Among 13 crystals of space group Cm, one with a volume per atom of 25.71 Å³ is sought, within 0.60 Å³. The candidates are calculated one by one with SevenNet-l3i5 in SevenNet 0.13.0.

Each candidate has a known mean atomic mass. These values are listed here.

| candidate | mean atomic mass (u) |
|---|---|
| AlGaIn2As4 | 78.25 |
| InAuPd3 | 126.21 |
| YGa4InN6 | 47.22 |
| Zn2Al3InO8 | 32.47 |
| GePb2C | 124.76 |
| RuTeS | 86.91 |
| La4SeS3O4 | 66.23 |
| ScB3N4 | 16.68 |
| AlB5P6 | 22.24 |
| In3SbAsP | 95.35 |
| Ga3InP4 | 55.99 |
| Sc4AlGaN6 | 30.05 |
| Zn4Te2SeS | 78.47 |

Candidates are chosen with one trend in mind. In earlier results for crystals of space group Cm, those with a higher mean atomic mass mostly show a larger volume per atom. The first crystal tried is RuTeS, with a volume per atom of 20.71 Å³. This is too low. So a crystal with a higher mean atomic mass is next: GePb2C, with 124.76 u. It gives 25.94 Å³. This crystal reaches 25.71 Å³ within the tolerance. The search stops here.